This entry identifies which of 11 films with (110) faces has an electron affinity of 1.69 eV, within 0.10 eV. It calculates the electron affinity for one candidate at a time with PBE+D3(BJ) in VASP 6.6.1. The calculations use crystal structures relaxed beforehand with another method, PBE.

Each candidate already has a calculated band gap from earlier work, listed here:

| candidate | crystal structure | film | band gap (eV) |
|---|---|---|---|
| GaSb(110) | zinc blende | 13.2 Å | 0.390 |
| NaAgO(110) | half-Heusler | 6.0 Å | 0.457 |
| ZnSe2(110) | Pa-3 | 9.0 Å | 0.861 |
| LaSO(110) | Cmce | 8.2 Å | 1.950 |
| ZnGeP2(110) | I-42d | 7.8 Å | 0.715 |
| SnSeS(110) | Imma | 10.8 Å | 0.554 |
| HgSe(110) | zinc blende | 6.6 Å | 0.664 |
| InAs(110) | zinc blende | 8.7 Å | 0.789 |
| AgGaS2(110) | I-42d | 4.1 Å | 2.445 |
| Na2ClF(110) | P4/mmm | 13.3 Å | 4.972 |
| SiO2(110) | rutile | 6.0 Å | 4.085 |

Earlier results for films with (110) faces show that those with a larger band gap mostly have a smaller electron affinity. This guides the choice of candidates.

The first candidate is SiO2(110). Its electron affinity is 4.04 eV.

Since the value lies above the target, the search picks Na2ClF(110), whose band gap of 4.972 eV is larger. It gives 1.72 eV.

This crystal is the one the search looks for, so the search stops here.